### Screening of crystals of space group Imm2 by effective hole mass

To find an effective hole mass of 0.9 mₑ within 0.1 mₑ among 9 crystals of space group Imm2, the candidates are calculated one by one with PBEsol in Quantum ESPRESSO 7.5. For each candidate, the minimum direct gap is known from earlier calculations and is given below.

| candidate | minimum direct gap (eV) |
|---|---|
| Cd3Se2S | 0.570 |
| Al3Ga2As3P2 | 1.282 |
| AlBi3O6 | 1.668 |
| Al2GaSb2As | 0.533 |
| ZrSi2GeO8 | 2.688 |
| AlGa2In2P5 | 1.204 |
| TiSi2GeO8 | 1.782 |
| Sc2AlGaN4 | 0.691 |
| AlIn2AsP2 | 0.971 |

Among crystals of space group Imm2, a larger minimum direct gap mostly goes with a larger effective hole mass, according to earlier results. The search makes use of this.

Starting with ZrSi2GeO8, the effective hole mass is found to be 1.6 mₑ.

The result lies above the target. The search therefore moves to TiSi2GeO8, whose minimum direct gap is smaller at 1.782 eV, and obtains 1.4 mₑ.

Too high a value calls for a smaller minimum direct gap, so AlGa2In2P5 (1.204 eV) follows. It gives 0.2 mₑ.

From a linear estimate, the target corresponds to a minimum direct gap of about 1.541 eV. The search continues with AlBi3O6, whose minimum direct gap of 1.668 eV is nearest, and obtains 0.9 mₑ.

With this result the search for a crystal matching 0.9 mₑ is complete.